The question is which strain along [110] under uniaxial stress brings the volume per atom of LaFeSi (P4/nmm) to 19.164 Å³, within 0.009 Å³. Calculations with PBEsol in the unnamed plane-wave code answer it. The available settings are limited to -1, -0.5, 0, +0.5 and +1 %.

The first run, at +1 %, gives 19.248 Å³. The result so far is too high, and stretching a crystal usually gives it more volume. This points to 0 %, which gives 19.161 Å³. This meets the target of 19.164 Å³ within tolerance, so no further runs are needed.